The task is to find the strain along [100] under uniaxial stress at which the volume per atom of Si8Ge3C (Cm) reaches 19.273 Å³, within 0.020 Å³. We answer this with PET-OMAD-S calculations in UPET. The available settings are -4.5, -3, -1.5 and 0 %. Calculations at any other setting cannot be requested.

Our first setting is 0 %. The result is 19.719 Å³.
The next run uses -1.5 %. It was chosen because the value so far is too high and because stretching a crystal usually gives it more volume. The result is 19.572 Å³.
The linear estimate from the last two runs is about -4.6 %, so the next run is at -4.5 %, the nearest available setting. It gives 19.270 Å³.
That is close enough to 19.273 Å³ to fall within the tolerance, and the search stops after three runs.